**Which biaxial strain in the (001) plane gives CoNiSi4 (P4/mmm) the volume per atom we want**

What biaxial strain in the (001) plane puts the volume per atom of CoNiSi4 (P4/mmm) at 12.850 Å³? Within 0.020 Å³ is good enough. We try settings one by one with PBEsol in VASP 6.6.1. We can't pick any setting we like. We can run at -2, -1, 0, +1 and +2 %, and only there.

The first run is at 0 %, and it gives 12.639 Å³.

The last value was too low. We know stretching a crystal usually gives it more volume. That tells us the side to search. +2 % is next, and it gives 12.858 Å³.

That is close enough to 12.850 Å³. The search is done after two runs.